Which of 12 crystals that contain selenium has a band gap of 0.81 eV, within 0.06 eV? I calculate the band gap with HSE03 in VASP, one candidate at a time. The crystal structures had been relaxed with PBEsol before these calculations. I already have the mean atomic mass for every candidate, as listed here.

| candidate | structure | mean atomic mass (u) |
|---|---|---|
| TaCu3Te2Se2 | Cmm2 | 98.09 |
| CdHgSeS | R3m | 106.01 |
| Zn3BeSeS3 | P3m1 | 47.54 |
| Mg3CdTe2SeS | Pmm2 | 68.94 |
| Mg2Hg4Te3Se3 | P3m1 | 122.56 |
| ZnCd2Se3 | P3m1 | 87.85 |
| CdSe | wurtzite | 95.69 |
| AlAgSe2 | I-42d | 73.20 |
| ZnCd7Te4Se2S2 | Pm | 99.04 |
| Al2Se3 | R3 | 58.18 |
| AlTlSe2 | I4/mcm | 97.33 |
| ZnPbSeS | P3m1 | 95.90 |

For crystals that contain selenium, a higher mean atomic mass has mostly gone with a smaller band gap in earlier results, and this guided my choice.

I start with Al2Se3, whose band gap comes out at 1.92 eV.

Since the value is above the target, I choose CdSe, whose mean atomic mass is higher at 95.69 u. Its result is 1.43 eV.

The result is too high. I move to a higher mean atomic mass and try CdHgSeS (106.01 u), which gives 0.60 eV.

Drawing a straight line through the last two results, I expect the target at a mean atomic mass of about 103.40 u. ZnCd7Te4Se2S2, with 99.04 u, is nearest and gives 0.86 eV.

It matches the target of 0.81 eV, so the search ends with this crystal.